### Searching among crystals of space group R3m for a prescribed minimum direct gap

Which of 10 crystals of space group R3m attains a minimum direct gap of 4.11 eV, within a tolerance of 0.06 eV? Candidates are calculated in turn, at the PBEsol level in VASP.

The table below gives the mean atomic mass of each candidate, which is known in advance.

| candidate | mean atomic mass (u) |
|---|---|
| InAlSb2 | 96.3 |
| VGaC2 | 36.2 |
| AlN | 20.5 |
| SiPbC2 | 64.8 |
| CdSnTeSe | 109.4 |
| MgZn4SeS4 | 49.3 |
| Ge5Te4Se | 95.3 |
| HgPb3Se4 | 142.3 |
| MgCd4Te5 | 111.2 |
| Al7AsP6 | 32.1 |

Which candidate to try is decided with reference to crystals of space group R3m, for which earlier work shows that a higher mean atomic mass is mostly accompanied by a smaller minimum direct gap. We begin with HgPb3Se4, which gives 0.63 eV. The value lies below the target, and AlN, whose mean atomic mass of 20.5 u is lower, is tried next. The result is 4.09 eV. As the value lies within the tolerance of the target, this crystal is the one sought, found after two runs.